## Solution sheet: share of Ni replaced by Pt and the density of CoNi3 (Cu3Au type)

Task: find the share of Ni replaced by Pt at which CoNi3 (Cu3Au type) has a density of 18.03 g/cm³, within 0.50 g/cm³. The runs use EAM in LAMMPS. We can run the calculation at 0, 16.7, 66.7, 83.3 and 100 % only.

The calculation at 66.7 % comes first. It gives 16.53 g/cm³. This is too low. One run does not show which way to go. So a second run is made at 100 %. It gives 19.17 g/cm³. The last two runs give a straight line. It reaches the target at about 86 %. We run at 83.3 %, the nearest setting, and get 17.87 g/cm³. This is within the tolerance. The search ends.